For Y2Sc4AlN7 (Imm2), we search for the strain along [100] under uniaxial stress that gives a minimum direct gap of 0.402 eV within 0.005 eV, using PBE in VASP 6.6.1. The data set contains runs at 0, +1, +2 and +3 % only.

The search begins at 0 %, which gives 0.473 eV. A value that is too high at the outermost setting leaves only one direction open. The search therefore tries +1 % next and obtains 0.438 eV. From a linear estimate through the last two points, the target lies near +2.0 %. We take +2 %, the nearest setting, and get 0.401 eV. This lies within the tolerance, so the search stops.